We search 10 crystals of three elements for one with a maximum atomic spin moment of 6.85 μB, give or take 0.20 μB, running PBE+U in VASP 6.6.1 for one candidate at a time. Below, the table gives each candidate with its volume per atom from earlier calculations.

```
candidate	volume per atom (Å³)
Cr4Bi2O11 (C2/m)	11.88
Mg3V2O8 (Cmce)	11.48
Mg2V3O8 (P31c)	11.06
Eu5Zn3Cd2 (P4/mmm)	29.75
CrIn2O5 (Cmcm)	13.53
MnBO3 (C2/c)	9.53
Na5Mn7O16 (P2/m)	11.70
Gd5Pb3C (P-6c2)	27.31
Cr8AgO13 (R-3)	11.18
LiEuSb (Pnma)	26.98
```

Within crystals of three elements, earlier results show that a larger volume per atom mostly means a larger maximum atomic spin moment. The search relies on this rule for these crystals only. Starting candidate CrIn2O5. Result: 2.17 μB. The result lies below the target. Next is Eu5Zn3Cd2, whose volume per atom is larger (29.75 Å³), and it yields 6.76 μB. That settles it. This crystal is the one sought, found after two runs.